Calculations with GLLB-SC, run in GPAW, are used here to find which of 12 crystals that contain cadmium has a minimum direct gap of 3.115 eV, within a tolerance of 0.080 eV, testing one candidate at a time. These calculations start from structures that had already been relaxed, using LDA rather than the method applied here. To guide the choice, the table below gives the mean atomic mass of each candidate, which is known in advance.

| candidate | structure | mean atomic mass (u) |
|---|---|---|
| K4CdP2 | R-3m | 47.2 |
| Zn2CdS3 | P3m1 | 56.6 |
| CdPbTeSe | P3m1 | 131.5 |
| CdZnS2 | P-4m2 | 60.5 |
| MgCdTe2 | P3m1 | 98.0 |
| Cd2TeSe | P3m1 | 107.8 |
| Mg5CdTe6 | C2 | 83.3 |
| Mg3CdSe3S | R3m | 56.8 |
| ZnCd3S4 | Cm | 66.4 |
| ZnCd3Se4 | Cm | 89.8 |
| CdPbS2 | R3m | 95.9 |
| Zn5CdHg2Te8 | Pm | 116.3 |

For crystals that contain cadmium, earlier results suggest a useful rule: where the mean atomic mass is higher, the minimum direct gap is mostly smaller. This helps decide which candidate to try.

Starting with CdZnS2, we find a minimum direct gap of 2.924 eV.

The last result lies below the target, which calls for a lower mean atomic mass. The candidate Zn2CdS3, at 56.6 u, yields 2.969 eV.

This is too low, so the next candidate should have a lower mean atomic mass: K4CdP2, with 47.2 u. It gives 3.150 eV.

This result is within the tolerance, and so this crystal is the answer to the search.